Among 10 crystals of space group R3m, a crystal with a band gap of 0.741 eV (tolerance 0.090 eV) was sought. Each candidate was calculated in turn with LDA in VASP. Previously calculated formation energies of the candidates are listed below.

```
candidate,formation energy (eV/atom)
Al4Cd2Se7S,-0.819
RbKIBr,-1.868
Rb2In2Br3F3,-2.018
TiTaC2,-0.109
SiGeSn2,0.169
Hf2AgIrSn2,-0.545
HfTaCN,-1.374
GaSe,-0.543
ZrHfCN,-1.640
SbAs3,0.008
```

Previous results for crystals of space group R3m had shown that a higher formation energy was mostly accompanied by a smaller band gap, and the next pick was based on this.

1. SiGeSn2 was calculated first. Its band gap came out at 0.000 eV.
2. With the result too low, the search moved to a lower formation energy: TiTaC2 (-0.109 eV/atom), which gave 0.000 eV.
3. To bring the value up, a lower formation energy was needed. Hf2AgIrSn2, at -0.545 eV/atom, was calculated and returned 0.782 eV.

The requirement was met, and no further crystals were examined.